### Tuning the surface energy of AlAs (wurtzite) through the thickness of a film with (10-10) faces

The aim is to find the thickness of a film with (10-10) faces at which the surface energy of AlAs (wurtzite) reaches 0.792 J/m² within 0.001 J/m². Each run uses LDA in the unnamed code. Only the settings 3.5, 6.9, 10.4 and 13.9 Å are available for calculation.

The first run, at 13.9 Å, gives 0.794 J/m².

At the starting setting, which lies at one end of the range, the value came out too high. All remaining candidates lie on one side of this setting. Of these, 6.9 Å was run next. Its result is 0.780 J/m².

The target is bracketed by the runs at 6.9 Å and 13.9 Å. The run at 10.4 Å yields 0.792 J/m².

The deviation from 0.792 J/m² is within the tolerance. In total, the search took three runs.